Among 13 crystals that contain gallium, we look for one whose Young's modulus comes to 37.59 GPa, allowing 0.60 GPa either way. We calculate the Young's modulus with PBE+D3(BJ) in the unnamed code, one crystal at a time. Here are the candidates together with their formation energies, taken from earlier calculations.

| candidate | structure | formation energy (eV/atom) |
|---|---|---|
| GaInSe2 | P-3m1 | -0.49 |
| GaIn3Se2S2 | Pm | -0.55 |
| Ga3SeS2 | C2/m | -0.67 |
| Ga3InTe2Se2 | P3m1 | -0.37 |
| GaSe | P-6m2 | -0.56 |
| Ga4Te3Se | P-3m1 | -0.35 |
| GaIn3TeSe3 | Cm | -0.43 |
| GaTlTeSe | P-6m2 | -0.22 |
| GaSe | P6_3mc | -0.56 |
| Ga4TeSeS2 | P3m1 | -0.54 |
| Ga3InSe2S2 | P3m1 | -0.60 |
| GaIn3Se4 | Pm | -0.49 |
| GaInTeSe | Cm | -0.36 |

Earlier results for crystals that contain gallium show that those with a higher formation energy mostly have a lower Young's modulus. We can use this to guide our choice among the candidates.

To begin, we calculate GaIn3Se4 and obtain a Young's modulus of 40.23 GPa.

The result is above the target. Moving to a higher formation energy leads to GaIn3TeSe3, whose formation energy is -0.43 eV/atom. The calculation gives 37.99 GPa.

Because this result is within the tolerance, this crystal is the one we were looking for.